Which pressure gives GeSn2N4 (Pm) a density of 6.108 g/cm³, within 0.020 g/cm³? This is found by calculation, with PET-OMAD-S in UPET 0.3.1. The available settings are 0, 2, 4 and 6 GPa, and no others.

Starting at 2 GPa, the value comes out at 6.002 g/cm³. 6 GPa is tried next because the value so far is too low and pressure raises the density. The result is 6.212 g/cm³. Drawing a straight line through the last two results puts the target near 4.0 GPa. At 4 GPa, the nearest available, the value is 6.104 g/cm³. This lies close enough to the target of 6.108 g/cm³, and the search stops after three runs.